### Finding the pressure that gives LaScO3 (P-6m2) a chosen lattice parameter c

We want the pressure at which LaScO3 (P-6m2) has a lattice parameter c of 3.002 Å, within 0.002 Å. To find it, runs are made with rev-vdW-DF2 in VASP. The choice of settings is limited to 0, 1.5, 3 and 6 GPa, and no further values can be calculated.

A first calculation at 0 GPa yields 3.019 Å. The current value is too high. It is known that pressure usually shortens the lattice parameters, so the appropriate next step is 1.5 GPa, for which the value is 3.011 Å. A linear estimate from the last two runs puts the target at roughly 3.2 GPa. We therefore run at 3 GPa, the closest available setting, and obtain 3.003 Å. The result falls within the tolerance, so no further runs are needed. In all, three runs were made.